Here we have 14 crystals that contain chlorine, and we want the one whose refractive index is 1.86, give or take 0.02. The refractive index of each candidate gets calculated with PBEsol in VASP, one after the other.

The table below lists the band gap of each candidate, known from earlier calculations.

```
candidate	structure	band gap (eV)
SrClF	P4/nmm	5.73
CsKHCl	P4mm	2.86
Rb3BrCl2	P-3m1	4.43
Ba2BrClF2	P2_1/m	4.81
Rb2Ca2BrCl5	Cmmm	4.63
Ca6As3BrCl2	P31m	1.71
Li6IBrCl4	Cmmm	5.02
Cs2TeBr3Cl3	Fmm2	2.10
CsKCd2Cl6	Fm-3m	1.69
Ac2BrClO2	P4mm	4.11
Cs3BrCl2	P-6m2	4.46
KClO4	P4_2/nmc	5.52
Cs4IClF2	P4/m	3.19
Cs2TiCl6	Fm-3m	2.23
```

We can lean on earlier results here. For crystals that contain chlorine, a larger band gap mostly comes with a lower refractive index. The search opens with CsKHCl, with a refractive index of 1.62. This undershoots. The search turns to CsKCd2Cl6, whose band gap is smaller at 1.69 eV. The result is 1.85. So the search is over, since this crystal is the one being looked for.